This section searches 10 cadmium-doped crystals for a substitution energy of 0.63 eV within 0.10 eV, calculating one candidate at a time with rVV10 in the unnamed code.

The change in volume per atom of each candidate is known from earlier calculations and is listed in the following table.

| candidate | crystal structure | defect | change in volume (%) |
|---|---|---|---|
| GaS | R-3m | Cd-doped, cell of 28 atoms | 0.864 |
| AlGe2SbTe5 | P3m1 | Cd-doped, cell of 36 atoms | 0.563 |
| SnS2 | CdI2 type | Cd-doped, cell of 27 atoms | -2.478 |
| Al2GaTe3 | C2/m | Cd-doped, cell of 36 atoms | 0.193 |
| MoO3 | P2_1/m | Cd-doped, cell of 32 atoms | 1.760 |
| GeBi2Te4 | R-3m | Cd-doped, cell of 28 atoms | -1.414 |
| TiSe2 | CdI2 type | Cd-doped, cell of 27 atoms | 1.718 |
| Ge2Sb4Te7Se | Cm | Cd-doped, cell of 28 atoms | -1.038 |
| Zn3In2Te6 | P3m1 | Cd-doped, cell of 33 atoms | -0.239 |
| GeSb4Te7 | P-3m1 | Cd-doped, cell of 48 atoms | -0.908 |

For cadmium-doped crystals, previous calculations indicate that the substitution energy is mostly higher where the change in volume per atom is larger. The candidates are selected on this basis.

Starting with Cd-doped TiSe2, one obtains 3.48 eV. This is too high, so a crystal with a smaller change in volume per atom is taken next: Cd-doped AlGe2SbTe5, with a change in volume per atom of 0.563 %. It gives 0.36 eV. A straight line through the two latest results reaches the target at a change in volume per atom near 0.663 %. With 0.864 %, Cd-doped GaS is the nearest remaining candidate and gives 1.05 eV. No match was found. The change in volume per atom of the wanted crystal should fall between 0.563 % and 0.864 %, judging by the results so far and the guiding rule, and no candidate left untried lies in that interval. Among the crystals computed in three runs, Cd-doped AlGe2SbTe5 came closest, with 0.36 eV.